**Which of the crystals that contain aluminium has the wanted mean nearest-neighbour distance**

Using r2SCAN in the unnamed plane-wave code, we calculate the mean nearest-neighbour distance of 13 crystals that contain aluminium one at a time until one lies within 0.03 Å of 3.08 Å.

For guidance we use the mean atomic mass, which is known for all candidates:

```
candidate     structure  mean atomic mass (u)
Al6Ni3PtRu2      P4/mmm                  61.3
AlGaO3               R3                  28.9
Al5AsP3N           Imm2                  31.7
Al2CuRh3         P4/mmm                  71.0
Cr2Al            I4/mmm                  43.7
Al4CuAg            Cmme                  46.6
Al3GaIn2P6        P-4m2                  47.2
Al3AsPN            P3m1                  33.5
Zr3Al        Cu3Au type                  75.2
ScAlIn2N4         P-42m                  44.7
Al3InN4           P-43m                  31.5
Al3NiAgIr          P4mm                  73.3
YAlGaN3            P3m1                  37.9
```

The search is guided by earlier results for crystals that contain aluminium: where the mean atomic mass is higher, the mean nearest-neighbour distance is mostly larger too.

1. The first candidate is Al3NiAgIr. Its mean nearest-neighbour distance comes out as 2.56 Å.
2. This is too low, so the next candidate has a higher mean atomic mass: Zr3Al, with 75.2 u. It gives 3.09 Å.

This crystal meets the target of 3.08 Å, and the search stops here.